**The band gap of crystals that contain lithium and the search for a target value**

Among 11 crystals that contain lithium, a crystal with a band gap of 1.2 eV is sought, with a tolerance of 0.2 eV. Each candidate is calculated in turn, using GLLB-SC in GPAW 26.7.0. The crystal structures had been relaxed with PBEsol before these calculations. The mean atomic mass of each candidate is already known and listed below.

| candidate | structure | mean atomic mass (u) |
|---|---|---|
| Li8PtO6 | R-3 | 23.11 |
| LiAg3Cl4 | Pm-3m | 59.04 |
| LiTaO3 | Cmcm | 47.18 |
| LiMgBi | half-Heusler | 80.08 |
| LiZr2BiSe6 | Pmm2 | 87.22 |
| SrLi2Nb2O7 | I4/mmm | 33.28 |
| LiI | rock salt | 66.92 |
| Li8GeO6 | R-3 | 14.94 |
| Li3VO4 | Pmn2_1 | 16.97 |
| LiCuO2 | C2/m | 25.62 |
| LiMgN | Pnma | 15.08 |

Earlier results for crystals that contain lithium show that those with a higher mean atomic mass mostly have a smaller band gap. This guides the choice of candidates.

1. The first candidate, Li3VO4, gives 6.0 eV.
2. The result is above the target. The next candidate, LiMgBi, has a higher mean atomic mass of 80.08 u and gives 1.5 eV.
3. A straight line through the last two results puts the target at a mean atomic mass of about 84.29 u. Of the crystals left, LiZr2BiSe6 comes nearest (87.22 u) and gives 1.2 eV.

The result meets the target of 1.2 eV within the tolerance. This crystal is the one sought, and the search ends after three runs.